# Candidates from crystals that contain selenium for a given volume per atom

Question: which of 14 crystals that contain selenium has a volume per atom of 30.97 Å³, within 0.70 Å³? The volume per atom is calculated for one candidate at a time, with PBE in VASP 6.6.1. The mean atomic mass, already known, is listed for each candidate:

| candidate | structure | mean atomic mass (u) |
|---|---|---|
| BiSb2Se | P6/mmm | 133 |
| GeSe3 | P6_3/mmc | 77 |
| PdPt2Se3 | P4/mmm | 122 |
| BSe | P6_3/mmc | 45 |
| Pb4TeSe3 | P4/mmm | 149 |
| AsSe4 | I4/m | 78 |
| SnSe2 | P6mm | 92 |
| SbSe5 | R-3m | 86 |
| MgCd5Se6 | P-3m1 | 88 |
| LiSe | Pmmn | 43 |
| SiSbSe | Fmm2 | 76 |
| Be2Se | P-4m2 | 32 |
| HfSeS4 | F-43m | 64 |
| SiSe4 | I-43m | 69 |

Among crystals that contain selenium, a higher mean atomic mass mostly goes with a larger volume per atom, according to earlier results. The choice follows this.

The first calculation, for BiSb2Se, gives 28.94 Å³. To bring the value up, Pb4TeSe3 is chosen (mean atomic mass 149 u, higher). Result: 31.51 Å³. That matches. Search done after two runs.